Among 11 point defects in crystals that contain nitrogen, one with a change in volume per atom of 2.43 %, within 0.20 %, is wanted. Calculations with r2SCAN in the unnamed code treat one candidate at a time. For each candidate, the distance to the site's neighbours is already known from previous calculations. The table below shows these values.

| candidate | crystal structure | defect | mean distance to neighbours (Å) |
|---|---|---|---|
| Si2GeN4 | Imma | O-doped, cell of 28 atoms | 2.019 |
| YAlInN3 | P3m1 | Zn-doped, cell of 54 atoms | 2.281 |
| TiNb3N4 | P-6m2 | Hf-doped, cell of 32 atoms | 2.221 |
| Al5In3N8 | Pm | Ge-doped, cell of 32 atoms | 1.914 |
| Al5GaAs3N3 | P3m1 | 5% Hg | 2.445 |
| ZrHf2CN2 | P3m1 | Ti-doped, cell of 24 atoms | 2.272 |
| InN | wurtzite | 4.17% S | 2.511 |
| SiGeSnN4 | P2_1/m | 25% B | 1.613 |
| TaNO | P2_1/c | As-doped, cell of 24 atoms | 2.334 |
| Mg3BN3 | P6_3/mmc | P-doped, cell of 56 atoms | 2.319 |
| Zr2InN | P6_3/mmc | C-doped, cell of 32 atoms | 2.285 |

Earlier results for point defects in crystals that contain nitrogen show that those with a larger distance to the site's neighbours mostly have a larger change in volume per atom. This trend guides the choice of the next candidate.

1. For Ti-doped ZrHf2CN2, the first candidate, the calculation yields -1.23 %.
2. The result falls short of the target. We therefore turn to InN with 4.17% S, whose distance to the site's neighbours of 2.511 Å is larger. Its value is 2.45 %.

The tolerance is satisfied. The search ends with this crystal.